# Screening of crystals of space group R3m for a target band gap

From 11 crystals of space group R3m, a crystal with a band gap of 1.60 eV, within 0.10 eV, was sought. Each candidate was calculated individually with LDA in GPAW. These calculations were performed on structures previously relaxed with PBE. The following table gives the mean atomic mass of each candidate, which was available beforehand.

```
candidate   mean atomic mass (u)
Si6SnPb                     61.8
HfSiC2                      57.6
ZnBe3Se3S                   45.2
MgZnO2                      30.4
HgZnTe2                    130.3
GaAlP2                      39.7
RbLiTa2O6                   55.0
SiC3                        16.0
NaNbS3                      42.4
GaInP2                      61.6
Mn2FeCuSb2                  78.8
```

Earlier results for crystals of space group R3m showed that those with a higher mean atomic mass mostly had a smaller band gap. This guided the choice of candidates. The first candidate was GaAlP2, for which the band gap came out as 1.49 eV. The next candidate, MgZnO2, was chosen for its lower mean atomic mass of 30.4 u, because the previous value was too low. It gave 1.57 eV. This matched the target of 1.60 eV within the tolerance, so this crystal was the one being looked for.